# Memo: minimum direct gap requirement and candidate selection among crystals that contain iodine

Target: a minimum direct gap of 1.684 eV, within 0.090 eV, among 11 crystals that contain iodine. Each candidate is calculated in turn with PBE in SIESTA. The crystal structures had been relaxed with PBEsol before these calculations.

Already available for all candidates is the mean atomic mass, shown below.

```json
[
  {"candidate": "K2YCuI6 (Fm-3m)", "mean atomic mass (u)": 99.20},
  {"candidate": "NaAg2IBr2 (P3m1)", "mean atomic mass (u)": 87.57},
  {"candidate": "K2ScCuI6 (Fm-3m)", "mean atomic mass (u)": 94.81},
  {"candidate": "Rb2TeI3Cl3 (R3m)", "mean atomic mass (u)": 87.29},
  {"candidate": "CuAgI2 (P3m1)", "mean atomic mass (u)": 106.30},
  {"candidate": "Na6ICl5 (Cmmm)", "mean atomic mass (u)": 36.84},
  {"candidate": "BaSrPI (R3m)", "mean atomic mass (u)": 95.71},
  {"candidate": "Cu5AuI6 (P3m1)", "mean atomic mass (u)": 106.34},
  {"candidate": "PtI2 (P2_1/c)", "mean atomic mass (u)": 149.63},
  {"candidate": "Ta3VSe16I2 (F222)", "mean atomic mass (u)": 95.96},
  {"candidate": "Ta3NbSe16I2 (F222)", "mean atomic mass (u)": 97.87}
]
```

As earlier results for crystals that contain iodine show, a higher mean atomic mass usually means a smaller minimum direct gap. Candidates are chosen with this in mind. The first candidate is K2ScCuI6, and its minimum direct gap comes out as 1.804 eV. Next, Ta3NbSe16I2, picked for its higher mean atomic mass of 97.87 u because the last value was too high. It returns 0.236 eV. Next, BaSrPI, picked for its lower mean atomic mass of 95.71 u because the last value was too low. It returns 1.665 eV. At 1.665 eV, BaSrPI satisfies the target in three runs.